The workflow calculates the maximum zone-centre phonon frequency without LO shift of 11 crystals that contain zirconium, one at a time. It stops when a result lies within 10.00 cm⁻¹ of 929.61 cm⁻¹. The calculations use PET-OMAD-S in UPET 0.3.1.

The table below gives the known mean nearest-neighbour distance of each candidate. The values are taken from earlier calculations.

| candidate | structure | mean nearest-neighbour distance (Å) |
|---|---|---|
| Zr3Si2GeN8 | Pm | 1.8585 |
| Zr4Al2CN | P-3m1 | 2.4404 |
| ZrNb3Si4 | Pmm2 | 2.6282 |
| ZrSnSe4 | I-4 | 2.5381 |
| ZrHf2TiN4 | Cmmm | 2.1953 |
| ZrHfTi2N4 | R3m | 2.1676 |
| ZrC | zinc blende | 2.1852 |
| Zr2Al3Tl3 | P-4m2 | 3.0111 |
| ZrCdO3 | R-3 | 2.0806 |
| ZrNiSn | half-Heusler | 2.6275 |
| ZrN | rock salt | 2.2752 |

For crystals that contain zirconium, earlier results show a trend. Where the mean nearest-neighbour distance is larger, the maximum zone-centre phonon frequency without LO shift is mostly lower. The choice of candidates follows this trend. The first candidate is ZrN. Its maximum zone-centre phonon frequency without LO shift comes out as 501.63 cm⁻¹. The value falls short of the target. A crystal with a smaller mean nearest-neighbour distance is chosen next: Zr3Si2GeN8, at 1.8585 Å. It gives 926.77 cm⁻¹. Its result matches the target of 929.61 cm⁻¹ within the tolerance. This crystal is the one sought.